The question is at which biaxial strain in the (001) plane the mean nearest-neighbour distance of Ti3AlC (Pm-3m) reaches 2.2171 Å, within 0.0020 Å. Calculations with PBEsol in the unnamed plane-wave code answer it. The available runs are limited to -2.25, -1.5, -0.75 and 0 %.

The search starts at 0 %. This gives 2.2418 Å. The result so far is too high. Since stretching a crystal usually moves its atoms apart, the next setting is -0.75 %. It gives 2.2293 Å. A straight line through the last two points crosses the target at about -1.48 %. The run at -1.5 %, the nearest setting, gives 2.2170 Å. With this, the target is reached. Three runs were needed in total.